### Which of the crystals that contain tin has the wanted formation energy

Here the target is a formation energy of −2.8448 eV/atom, within 0.1000 eV/atom. There are 11 crystals that contain tin to choose from. We work through them one at a time with PBEsol in the unnamed code.

The table shows the volume per atom for every candidate, taken from earlier calculations.

```
candidate,structure,volume per atom (Å³)
NiCuAgSn,P2_1/m,14.7
Sn3Pb,I-42d,28.1
Ni3Sn,P6_3/mmc,12.4
Sr2TiSnO6,I4/m,12.5
ZrSnO4,Pmma,12.5
SnO2,fluorite,11.0
Au5Sn,R32,17.9
Zr3SnO8,I-42m,11.2
PtSn,NiAs type,20.0
Ca2ZrSnO6,Pmm2,13.6
Sn3Sb,I-42d,27.3
```

Earlier work on crystals that contain tin helps here. In those crystals, the formation energy mostly rises as the volume per atom rises. So we pick candidates accordingly.

Our first choice is Sn3Sb. The calculation gives −0.0165 eV/atom.

That is too high. So we pick a crystal with a smaller volume per atom: Ca2ZrSnO6, whose volume per atom is 13.6 Å³. It gives −2.7273 eV/atom.

Too high. The next candidate should have a smaller volume per atom. We take Sr2TiSnO6 (12.5 Å³), which gives −2.7814 eV/atom.

The search ends here. This crystal is the one.